**Control of density in AlP (zinc blende) by pressure**

At which pressure does the density of AlP (zinc blende) come to 2.414 g/cm³, within 0.007 g/cm³? Calculations with RPBE+D3, performed in VASP, are used to answer this. Calculations are available only at the following settings: 0, 1.5, 3 and 6 GPa.

At 1.5 GPa, the initial run gives 2.381 g/cm³. With the result too low, the next setting is chosen on the side indicated by physics: pressure raises the density. The run at 3 GPa returns 2.418 g/cm³. This meets the tolerance, and the search is complete after two runs. Interpolated between the runs, the setting for exactly 2.414 g/cm³ is about 2.84 GPa.